**Finding the biaxial strain in the (0001) plane at which MnNi (R-3m) reaches a target mean nearest-neighbour distance**

For MnNi (R-3m), we look for the biaxial strain in the (0001) plane that gives a mean nearest-neighbour distance of 2.413 Å within 0.007 Å. Each run is a calculation with LDA in VASP 6.6.1. Only the settings -3, -1.5, 0, +1.5 and +3 % can be used in the calculations.

A first calculation is made at −1.5 %. The result is 2.364 Å. It is known that stretching a crystal usually moves its atoms apart. With the present value too low, the search therefore continues with 0 %, and the result is 2.400 Å. Since the previous step did not go far enough, the search continues at +1.5 %, with the result 2.436 Å. Since 0 % and +1.5 % are neighbouring settings whose results bracket the target of 2.413 Å, and neither result is within the tolerance, no available setting satisfies the condition. The nearest result is 2.400 Å, obtained with 0 %. By linear interpolation the target corresponds to about +0.5 %.